**Setting the density of In4SbPN2 (Cm) with the biaxial strain in the (001) plane: a worked example**

The target is a density of 5.932 g/cm³ for In4SbPN2 (Cm). A deviation of up to 0.007 g/cm³ is acceptable. We change the biaxial strain in the (001) plane and calculate with r2SCAN in the unnamed code. Only the following settings can be chosen for a run: -1, 0, +1 and +2 %.

The first run is at +2 %. It gives 5.893 g/cm³. The current value is too low. Here the physics helps, since stretching a crystal usually lowers its density. The next setting is therefore +1 %. It gives 5.936 g/cm³. The result is close enough to the target of 5.932 g/cm³. We can stop the search now.